## Finding the strain along [010] under uniaxial stress that gives Co4B3 (C2/c) a set uniaxial stress

Using PBEsol in VASP, we searched for the strain along [010] under uniaxial stress giving a uniaxial stress of 7.77 GPa for Co4B3 (C2/c), to within 0.80 GPa. The search was limited to the settings for which runs were possible, namely -3, -1.5, +1.5 and +3 %.

The first run, at +1.5 %, gave 4.08 GPa.

+3 % came next and gave 7.81 GPa. It was chosen because the value had been too low and more stretching needs more tensile stress.

This met the target of 7.77 GPa within the tolerance after two runs in total.

An interpolation between the runs placed exactly 7.77 GPa at about +2.98 %.